This search aims to find which of 11 crystals that contain selenium reaches a minimum direct gap of 2.56 eV, to within 0.10 eV. The calculations use GLLB-SC in GPAW 26.7.0, one crystal after another. The crystal structures used here had previously been brought to equilibrium with PBE. Each candidate comes with a known mean atomic mass, collected in the table below.

\begin{tabular}{lrr}
\hline
candidate & structure & mean atomic mass (u) \\
\hline
Zn3Te2Se & P3m1 & 88 \\
Ge2TeSe & R-3m & 88 \\
CdSeO4 & Cmcm & 43 \\
GePSe3 & P2\_1/c & 68 \\
Pb6Te5Se & C2/m & 163 \\
Zn5Te3Se2 & Cm & 87 \\
Cd6Se5S & P3m1 & 92 \\
HgPtSe2 & C2/m & 138 \\
CdPbTeSe & R3m & 132 \\
ZnCd3Se2S2 & Pm & 78 \\
Na2Se & antifluorite & 42 \\
\hline
\end{tabular}

Among crystals that contain selenium, the mean atomic mass and the minimum direct gap tend to move in opposite directions in earlier results, so a higher mean atomic mass points to a smaller minimum direct gap. This helps decide where to look.

1. The calculation begins with ZnCd3Se2S2 and returns 1.53 eV.
2. That is too low, so the next candidate should have a lower mean atomic mass: Na2Se, with 42 u. It gives 4.76 eV.
3. Joining the last two results with a straight line points to a mean atomic mass of about 67 u. Among those still untried, GePSe3 (68 u) is nearest, and its result is 2.62 eV.

This result is close enough to the target of 2.56 eV, which makes this crystal the one sought.